At which uniaxial strain along x does the shortest interatomic distance of ZnO (wurtzite) reach 1.965 Å, to within 0.001 Å? Calculations with PBEsol in the unnamed code answer this. The choice is restricted to -3, -2.4, -1.8, -0.6 and 0 %.

A first run is made at 0 %. It gives 1.969 Å. The value so far is too high. Since stretching a crystal usually moves its atoms apart, the next setting is -1.8 %, on the side this points to. It gives 1.957 Å. A straight line through the two latest points meets the target at roughly -0.60 %. Next is -0.6 %, the nearest available, giving 1.965 Å. This lies close enough to the target of 1.965 Å, and the search stops after three runs.